This section determines, by PBEsol calculations in SIESTA, the biaxial strain in the (001) plane for which the effective electron mass of Zr3HfO8 (Amm2) is 0.880 mₑ, within 0.004 mₑ. Before these calculations, the structures had been relaxed with PBE. Runs are restricted to the settings -3, -2, -1 and 0 %.

Starting at 0 %, the calculation gives 0.798 mₑ. The value from the first run was too low, and that run already used an extreme setting. So the search can only go one way. −1 % comes next and gives 0.814 mₑ.

The last step went the right way but not far enough, so the next run is made further on, at −2 %. It gives 0.850 mₑ. A linear estimate from the last two runs places the target near −2.8 %. The closest available setting is −3 %, which gives 0.882 mₑ. This result lies within the tolerance, and the search ended.